At which strain along [11-20] under uniaxial stress does the maximum zone-centre phonon frequency without LO shift of Mg2AsI (R3m) reach 339 cm⁻¹, within 1 cm⁻¹? Calculations with MACE-MPA-0 in MACE answer this. Only the settings -3, -1.5, 0, +1.5 and +3 % are available for the runs, so the answer has to be one of these.

A first run is made at -1.5 %, and it gives 334 cm⁻¹. This is too low, and a single run does not show which way to go, so a second run is made at +1.5 %. It gives 323 cm⁻¹.

A linear estimate based on the last two runs gives about -2.9 %. Running at the nearest setting, -3 %, yields 339 cm⁻¹. That result is close enough to 339 cm⁻¹, and the search stops after three runs.